The aim is to find, among 9 crystals that contain sulfur, a crystal whose longitudinal speed of sound is 3.08 km/s to within 0.07 km/s. Each candidate is calculated in turn with PBEsol using VASP. For all candidates the mean atomic mass is known in advance, as shown in the following table.

| candidate | structure | mean atomic mass (u) |
|---|---|---|
| NaCuS | P4/nmm | 39.5 |
| Ga2Se2S | Imm2 | 65.9 |
| BiSbTe2S | Pm | 123.6 |
| Ba3GeS4 | Pm-3m | 76.6 |
| SnPb2Se2S | Immm | 120.5 |
| Y2Tl2Te3S | Cm | 125.2 |
| CsInS2 | R-3m | 78.0 |
| BaSr3S4 | Pm-3m | 66.1 |
| Zn2TeS | P3m1 | 72.6 |

For crystals that contain sulfur, earlier results show that the longitudinal speed of sound is mostly lower where the mean atomic mass is higher, so the search follows that trend.

The first candidate is CsInS2, and its longitudinal speed of sound comes out at 3.93 km/s.

Being too high, this calls for a candidate with a mean atomic mass that is higher. SnPb2Se2S, at 120.5 u, gives 3.63 km/s.

As the result lies above the target, the search continues with Y2Tl2Te3S, where the mean atomic mass is higher at 125.2 u, and obtains 3.12 km/s.

This is the one we were after, which ends the search after three runs.